Which biaxial strain in the (111) plane brings the in-plane stress of AgBr (rock salt) to 0.331 GPa, within 0.030 GPa? The answer is sought with PBEsol in GPAW 26.7.0. Calculations are available only at the following settings: -1, -0.5, +0.5 and +1 %.

The search begins at +0.5 %, with a result of 0.171 GPa. So far the result is too low. It is known that more stretching needs more tensile stress. The search therefore continues with +1 % and obtains 0.343 GPa. Here the result meets the tolerance, and the search ends. The runs, interpolated, give about +0.965 % as the setting for exactly 0.331 GPa.